**The pressure at which W2MoS9 (Cmmm) attains a prescribed volume per atom**

This search seeks the pressure for which the volume per atom of W2MoS9 (Cmmm) equals 27.319 Å³ within 0.030 Å³. All runs are GFN1-xTB calculations in tblite. Only the settings 0, 0.5, 1 and 2 GPa are available for calculation.

Run 1 is at 0 GPa and gives 27.518 Å³. The search has so far given a value that is too high. We used the fact that pressure lowers the volume per atom to choose the next setting. That setting is 0.5 GPa. The result is 27.338 Å³. The target is met within the tolerance. The search ends with this run.